The volume per atom of Cd2GeSnO6 (R3) is to be brought to 11.238 Å³, within 0.010 Å³, by adjusting the biaxial strain in the (0001) plane. All runs use PET-MAD-S 1.6 in UPET. Calculations are available only at the following settings: -1, -0.5, 0, +0.5 and +1 %.

A first calculation is made at 0 %, with the result 11.298 Å³. At this stage the result is too high. It is known that stretching a crystal usually gives it more volume. The search therefore moves to -0.5 %, where the value is 11.244 Å³. This lies within the tolerance, and the search ends here.